Finding the thickness of a film with (001) faces that gives MoSi2 (I4/mmm) its target density of states near the Fermi level

The question for MoSi2 (I4/mmm) is at which thickness of a film with (001) faces its density of states near the Fermi level reaches 0.35 states/eV per atom, within 0.04 states/eV per atom. We answer it with LDA calculations in GPAW 26.7.0. The settings available for runs are 3.9, 7.8, 11.7 and 15.6 Å, and only those.

At 7.8 Å, the first result is 0.50 states/eV per atom. That is too high, and one run does not show which way to move, so the second run goes at 3.9 Å. It gives 1.12 states/eV per atom.

That was the wrong direction, so the following run is at 15.6 Å instead. It gives 0.26 states/eV per atom. With the target somewhere between 7.8 Å and 15.6 Å, we pick 11.7 Å from that range. It comes out at 0.35 states/eV per atom. Close enough to the target of 0.35 states/eV per atom, so we are done after four runs.